Question: at which biaxial strain in the (0001) plane does the volume per atom of InN (wurtzite) reach 15.69 Å³, within 0.06 Å³? Answered with PBEsol calculations in Quantum ESPRESSO. Calculations can be done at -3, -1.5, 0, +1.5 and +3 % only.

At 0 % the calculation gives 15.40 Å³.

The last result is too low, and stretching a crystal usually gives it more volume. The next run therefore uses +1.5 % and gives 15.67 Å³.

That is near enough to 15.69 Å³, so the search ends after two runs.